**Which share of F replaced by H gives CaF2 (fluorite) the lattice parameter a we want?**

Using PBEsol in VASP, we search for the share of F replaced by H at which the lattice parameter a of CaF2 (fluorite) equals 5.4063 Å within 0.0030 Å. The settings you can choose from are 0, 37.5, 50, 87.5 and 100 %, and nothing in between can be run.

At 100 %, the first calculation gives 5.3655 Å. With 50 %, the next run gives 5.3977 Å. This is the only direction left, because the first run used the last setting at one end of the range and its value was too low. The linear estimate from the last two runs is about 37 %. Of the available settings, 37.5 % is nearest. It gives 5.4067 Å. That meets the target of 5.4063 Å within the tolerance, and the search ends.